Tuning the volume per atom of Al5Co2Ru3 (P2/m) by strain along [100] under uniaxial stress

At which strain along [100] under uniaxial stress does the volume per atom of Al5Co2Ru3 (P2/m) equal 12.877 Å³, within 0.004 Å³? The question is answered by PBE calculations in VASP. The admissible settings for a run are limited to 0, +0.5, +1 and +1.5 %.

The initial run is made at 0 % and gives 12.846 Å³.

At this stage the result was too low. It is known that stretching a crystal usually gives it more volume. Accordingly, the search moved to +0.5 %, where the calculated value was 12.875 Å³. This result lies within the tolerance, and the search ended.